**Which pressure gives C4S3Cl4 (P-1) the density we want**

The question here is at which pressure the density of C4S3Cl4 (P-1) reaches 2.25 g/cm³, within 0.02 g/cm³. We answer it with HSE06+D3 calculations in VASP 6.6.1. Runs can only be done at the following settings: 0, 1, 2 and 3 GPa.

The first result, at 0 GPa, is 1.91 g/cm³.

Running 1 GPa next gives 2.13 g/cm³. The choice of side comes from the fact that pressure raises the density, and the value before it was too low.

The last two runs, joined by a straight line, point to about 1.5 GPa. So we take 2 GPa, the closest available setting, which gives 2.26 g/cm³.

That lands within the tolerance, so we are done after three runs.